Search among crystals of space group I4_1/amd that contain selenium for a target density of states near the Fermi level

Calculations with PBEsol in VASP 6.6.1 are made for one candidate at a time to find which of 8 crystals of space group I4_1/amd that contain selenium has a density of states near the Fermi level of 0.97 states/eV per atom to within 0.01 states/eV per atom. The volume per atom of each candidate is known from earlier calculations and is listed below.

```
candidate,volume per atom (Å³)
Bi2Se,31.32
ZrSe2,25.46
TlAgSe2,22.62
NbSe2,20.97
InAgSe2,21.75
LiFeSe2,16.87
P2Se,17.20
GaCuSe2,17.79
```

In earlier results for crystals of space group I4_1/amd that contain selenium, volumes per atom and densities of states near the Fermi level mostly moved in opposite directions: a larger volume per atom, a lower density of states near the Fermi level. This trend guides the selection here. The first candidate is InAgSe2. Its density of states near the Fermi level comes out as 0.26 states/eV per atom. Since the result is below target, LiFeSe2 is chosen for its smaller volume per atom of 16.87 Å³. It gives 0.97 states/eV per atom. LiFeSe2 gives 0.97 states/eV per atom, which is within tolerance. The search is complete after two runs.